## Screening crystals that contain zirconium for a target formation energy

This search covers 11 crystals that contain zirconium. The target formation energy is -0.75 eV/atom, with a tolerance of 0.10 eV/atom. One candidate at a time is calculated with r2SCAN, using VASP.

The table below gives the mean nearest-neighbour distance for each candidate. These values come from earlier calculations.

```
candidate             structure  mean nearest-neighbour distance (Å)
Sr2ZrSnO6                P4/mcc                                2.176
Sr3ZrHf2O9                 Cmmm                                2.220
Zr5AlSn3               P6_3/mcm                                2.880
ZrTiSiGe                     Pm                                2.583
Zr3WN4                    P-6m2                                2.217
KScZr2O6                   Pmm2                                2.099
ZrHfCrN3                   P3m1                                2.182
Zr2CN                     P-3m1                                2.303
BaZrO3         cubic perovskite                                2.281
ZrSi4Sn3S2O14                Pm                                1.734
La3Zr3In2C2               P-4m2                                2.587
```

Earlier results for crystals that contain zirconium help here. In them, mean nearest-neighbour distance and formation energy mostly increase together. The choice of candidate follows from this. The first crystal tried is KScZr2O6. The result is -3.34 eV/atom. The result is too low. The search moves to a larger mean nearest-neighbour distance. The next candidate is Zr5AlSn3, at 2.880 Å. It yields -0.66 eV/atom. The value meets the target of -0.75 eV/atom. The search ends with this crystal.